Which of 11 crystals that contain tungsten has a Debye temperature of 502 K within 7 K? To answer this, candidates were calculated one after another using PET-OMAD-S as implemented in UPET. The table below gives the volume per atom of each candidate, taken from earlier calculations.

| candidate | structure | volume per atom (Å³) |
|---|---|---|
| W2SiC | P-6m2 | 12.3 |
| TiAl6W | P4/mmm | 15.1 |
| W5Mo2C7 | Cm | 10.3 |
| W3GeO8 | Immm | 10.7 |
| Li6WSiO8 | Pm | 10.5 |
| NbWMo5 | Fmm2 | 15.7 |
| NbW2Mo | C2/m | 16.0 |
| W3Si4 | I4/mmm | 13.7 |
| ReWO6 | Cmmm | 14.8 |
| Hf3Ti2WN6 | C2/m | 10.5 |
| TaWMoAs3 | P3m1 | 16.2 |

Earlier results for crystals that contain tungsten show that those with a larger volume per atom mostly have a lower Debye temperature, and this trend was used to guide the choice of candidates. We began with TaWMoAs3, obtaining a Debye temperature of 380 K. Being below the target, this result points to a smaller volume per atom. W3Si4, with 13.7 Å³, was therefore calculated next and gives 503 K. This is the crystal sought, identified after two runs.